A screen of crystals that contain tantalum for a chosen formation energy

Which of 11 crystals that contain tantalum has a formation energy of -1.1546 eV/atom, within 0.0900 eV/atom? We calculate the formation energy one candidate at a time with PBEsol in VASP. Below, each candidate is listed with its mean atomic mass, which we already know.

| candidate | structure | mean atomic mass (u) |
|---|---|---|
| Zr2Ta3CrN6 | P3m1 | 72 |
| TaNbO4F2 | Pmmm | 47 |
| TaAl10Fe | P312 | 42 |
| ScTaPb2O6 | Fm-3m | 74 |
| Ta2CuAgO6 | R32 | 63 |
| TiTa4Al18W | Cmmm | 60 |
| TaV2WO8 | Cmm2 | 50 |
| LiTaTlP3 | Ama2 | 81 |
| Ta4Co4NiRu | P4/mmm | 112 |
| ZrHfTa2S8 | P422 | 74 |
| TaRu2W | Pmmm | 142 |

We let earlier results for crystals that contain tantalum guide the choice. In those, the ones with a higher mean atomic mass mostly have a higher formation energy.

The first candidate is TaV2WO8, with a formation energy of -2.4721 eV/atom.

We need to go up, so we try a higher mean atomic mass: LiTaTlP3 at 81 u, which gives -0.1360 eV/atom.

From a straight line through the last two points, the target should sit at a mean atomic mass of about 67 u. Ta2CuAgO6, at 63 u, is the closest one left and gives -2.0493 eV/atom.

Drawing a straight line through the two latest results suggests a mean atomic mass of about 71 u. The closest remaining candidate is Zr2Ta3CrN6 (72 u), which gives -1.1448 eV/atom.

With this result within the tolerance, we have found our crystal after four runs in total.